Our task concerns Ti8C5 (R-3m). We look for the biaxial strain in the (0001) plane at which its volume per atom is 12.13 Å³, within 0.04 Å³. The calculations use r2SCAN and run in VASP 6.6.1. Keep in mind that only a few settings are available. They are -1.5, 0, +1.5 and +3 %.

We begin at +3 %. The first run gives 12.94 Å³. The current value is too high. Here the physics helps, since stretching a crystal usually gives it more volume. The next setting is therefore +1.5 %. It gives 12.67 Å³. From the last two runs, a linear estimate gives about -1.5 %. The nearest available setting is -1.5 %. It yields 12.11 Å³. The result is close enough to the target of 12.13 Å³. We can stop the search now.